**Steering the pressure of Ru (Pm-3m) with the volume per atom**

Which volume per atom puts the pressure of Ru (Pm-3m) at 10.9 GPa, allowing 2.0 GPa either way? Runs with r2SCAN in the unnamed plane-wave code provide the answer. Runs were possible at a fixed set of values, namely 14.228, 14.846, 15.436, 15.453, 16.083, 16.702 and 17.321 Å³.

A first run at 17.321 Å³ returns -20.4 GPa.
So far the value is too low. Physics tells us that a smaller volume means a higher pressure. That points the search toward 15.453 Å³. The run there gives 0.0 GPa.
A straight line through the last two runs reaches the target at about 14.455 Å³. The nearest available setting is 14.228 Å³, which gives 24.5 GPa.
Following a straight line through the last two points leads to about 14.908 Å³. The nearest setting on offer is 14.846 Å³, and it yields 11.0 GPa.
This meets the target closely enough, and the search ends.